**Adjusting the share of Zr replaced by Sn to reach a required effective hole mass of Zr2Si2SO7 (Cm)**

The aim is to find the share of Zr replaced by Sn that brings the effective hole mass of Zr2Si2SO7 (Cm) to 1.346 mₑ, with a tolerance of 0.020 mₑ. Runs were done with SCAN in VASP. Geometries were taken from a previous relaxation with r2SCAN. Runs can only be performed at the following settings: 0, 50, 75 and 100 %.

Starting at 0 %, the result is 1.572 mₑ.
A result that is too high at the edge of the range leaves only one direction open. Accordingly, 50 % was chosen next, giving 1.352 mₑ.
The result is close enough to the target of 1.346 mₑ, and two runs were needed in total.